## In12CuAg2Au (Pmm2): choice of biaxial strain in the (100) plane for a target density

For In12CuAg2Au (Pmm2), the biaxial strain in the (100) plane is varied until the density comes within 0.01 g/cm³ of 7.79 g/cm³. All runs use r2SCAN in VASP. Runs are available only at -1.6, -0.8, 0, +0.8 and +1.6 %.

The search starts at 0 %. The result there is 7.86 g/cm³.

A value that is too high calls for a change of setting. It is known that stretching a crystal usually lowers its density. This points to +1.6 %. With +1.6 %, the value is 7.73 g/cm³.

The last two points, joined by a straight line, meet the target at about +0.86 %. The closest setting on offer is +0.8 %. There the value is 7.80 g/cm³.

The search ends here, after three runs. The result is within the tolerance.

The table below lists every run in chronological order.

```
strain (%),density (g/cm³)
0,7.86
1.6,7.73
0.8,7.80
```